## Selection among crystals that contain tin by band gap

Which of 12 crystals that contain tin has a band gap of 0.589 eV, within 0.100 eV, is determined by calculating the band gap of one candidate at a time with rSCAN in VASP 6.6.1. Structural relaxation preceded the calculations and was carried out with PBEsol.

The following table lists the mean atomic mass, already known, for each candidate.

```
candidate           mean atomic mass (u)
Hf2TiSnO8 (Immm)                      54
PdPtSn2 (Pmn2_1)                     135
In2AuSn2 (I4/mmm)                    133
Sn2CO2 (I-4m2)                        56
NiPdSn2 (Pmn2_1)                     101
TiGe2SnO6 (P4/mmm)                    41
SiSn (P6_3/mmc)                       73
Ni3Sn4 (C2/m)                         93
Zr2HfSnO8 (P-1)                       51
HfSiSnO6 (P2)                         47
Sr3HfSnO7 (I4mm)                      56
Si3Sn (P-4m2)                         51
```

Within crystals that contain tin, earlier results associate a higher mean atomic mass mostly with a smaller band gap, which guides the choice. The first candidate is TiGe2SnO6, with a calculated band gap of 1.877 eV. As the result lies above the target, SiSn is chosen next for its higher mean atomic mass of 73 u. It yields 0.534 eV. With this result the target of 0.589 eV is met within the tolerance, and the search among the crystals ends here.